Calculations with PBE in Quantum ESPRESSO 7.5 were used to find the biaxial strain in the (001) plane at which CaS (rock salt) attains a strain normal to the plane of −0.3 %, within 0.1 %. The settings available for the runs are limited to -1.5, -0.75, +0.75 and +1.5 %.

The first run, at +1.5 %, gave −0.6 %. The result up to this point was too low. This, together with the fact that a crystal that is stretched in a plane usually gets thinner across it, led to −0.75 % being calculated next, and 0.3 % was obtained. A linear estimate from the last two runs places the target near +0.75 %. The run was made at +0.75 %, the closest setting available, and gave −0.3 %. This lies within the tolerance, and the search was ended after three runs.